# Finding a crystal with a given density of states near the Fermi level among crystals of space group P-3m1

There are 9 crystals of space group P-3m1 to choose from. The aim is a density of states near the Fermi level of 0.469 states/eV per atom, within 0.020 states/eV per atom. Candidates are calculated one after the other with RPBE in Quantum ESPRESSO 7.5. The geometries were not relaxed with the same method. They had been relaxed with PBEsol in advance.

The mean atomic mass requires no new calculation. The table shows it for every candidate.

```
candidate  mean atomic mass (u)
ZrTi2N3                   38.16
ZrWMo2N4                  65.37
LaCd2Ge2                 101.80
SrAl2Ge2                  57.37
ZrHf2WN4                  86.01
CaAl2Ge2                  47.86
LaGe2Sn2                 104.32
LaMg2Ge2                  66.56
LaAl2Ge2                  67.63
```

We draw on earlier results for crystals of space group P-3m1. In these, a higher mean atomic mass usually comes with a higher density of states near the Fermi level. The search is guided accordingly.

A first calculation, for ZrWMo2N4, gives a density of states near the Fermi level of 0.378 states/eV per atom.

The value is too low. A higher mean atomic mass is called for, so ZrHf2WN4 comes next (86.01 u). The result is 0.444 states/eV per atom.

The result lies below the target. We therefore turn to a crystal with a higher mean atomic mass: LaCd2Ge2, at 101.80 u. Its value is 0.468 states/eV per atom.

With this result the target is met. The search ends here.